Screening crystals of three elements for a target mean nearest-neighbour distance

The mean nearest-neighbour distance of 11 crystals of three elements is to be calculated with PET-MAD-S 1.6 in UPET 0.3.1, one candidate at a time, until one meets 2.2735 Å within 0.0400 Å.

The table below gives the known mean atomic mass of each candidate.

\begin{tabular}{lr}
\hline
candidate & mean atomic mass (u) \\
\hline
ScTi3C4 (Cmmm) & 29.6 \\
CaIn2Si2 (P4mm) & 65.2 \\
SnPb3S4 (C2/m) & 108.6 \\
Mg3Te2Se (C2/m) & 67.8 \\
LaOs4As12 (Im-3) & 105.8 \\
Zn4SeO7 (F-43m) & 37.7 \\
Ga4Sb3As (P-43m) & 89.9 \\
Si4SnC3 (P3m1) & 33.4 \\
InCu2Ag (P4/mmm) & 87.4 \\
Ga4SbP3 (P-43m) & 61.7 \\
Zr4CN3 (P2/m) & 52.4 \\
\hline
\end{tabular}

Since earlier results for crystals of three elements show a higher mean atomic mass mostly accompanying a larger mean nearest-neighbour distance, the search among them relied on this tendency. The search starts with InCu2Ag, for which the mean nearest-neighbour distance is 2.7248 Å. Since the result lies above the target, we turn to a crystal with a lower mean atomic mass, namely Zr4CN3 (52.4 u), which yields 2.3007 Å. The search thus ends with this crystal as the one that was sought.